### The transverse strain of K3TaNb2O9 (Cmmm) and the strain along [010] under uniaxial stress needed to reach a given value

For K3TaNb2O9 (Cmmm), we look for the strain along [010] under uniaxial stress that brings the transverse strain to 0.14 %, allowing a deviation of 0.03 %, and we do so by running PBEsol calculations in VASP 6.6.1. The calculations, however, can be carried out only at -1, -0.5, +0.5 and +1 %, so any answer has to come from among these settings.

We begin at +0.5 %, where the calculation yields -0.13 %. To correct a value that is too low, we use the fact that a crystal that is stretched in one direction usually shrinks across it. It points to -0.5 % as the next setting, for which we find 0.14 %. This meets the target of 0.14 % within the tolerance, which brings the search to an end.